Searching among crystals that contain arsenic for a given density

Which of 12 crystals that contain arsenic has a density of 4.522 g/cm³, within 0.200 g/cm³? The density is calculated with PBE in CP2K, one candidate at a time. For all candidates the mean atomic mass is known beforehand:

| candidate | mean atomic mass (u) |
|---|---|
| AlIn3As4 (P-43m) | 84 |
| CoAuSi2As2 (R3m) | 77 |
| TaNbAs2O8 (Pm) | 46 |
| In6As5N (P3m1) | 90 |
| Na4NbSbAs4 (I222) | 61 |
| Al3BiAs2 (P3m1) | 73 |
| MgSiAs2 (R-3m) | 51 |
| SrPd2As2 (I4/mmm) | 90 |
| Ca2AsH (P4/mmm) | 39 |
| Al2GaInAs3P (Pm) | 62 |
| ZnSiAs2 (P3m1) | 61 |
| AlGa3AsN3 (P3m1) | 44 |

Earlier results for crystals that contain arsenic show that those with a higher mean atomic mass mostly have a higher density. This guides the choice.

Calculated first, Na4NbSbAs4 gives 3.415 g/cm³.

That is too low, so a crystal with a higher mean atomic mass comes next: CoAuSi2As2, with 77 u. It gives 7.427 g/cm³.

A straight line through the last two results puts the target at a mean atomic mass of about 65 u. Of the crystals left, Al2GaInAs3P comes nearest (62 u), and it gives 4.222 g/cm³.

The value is too low, so Al3BiAs2 is tried next for its higher mean atomic mass of 73 u. It gives 4.552 g/cm³.

The search therefore ends here with the crystal sought.